Which number of layers gives MoSeS (Pnma) a minimum direct gap of 1.679 eV, within 0.005 eV? We address this with r2SCAN+D3(BJ) calculations in the unnamed plane-wave code. Calculations are available only at 1, 2, 3 and 4 layers.

We start at 2 layers. This gives 1.639 eV.

This is below the target. We probe a second setting, 1 layer, to find the trend. The result is 1.679 eV.

With this result inside the tolerance, the search stops.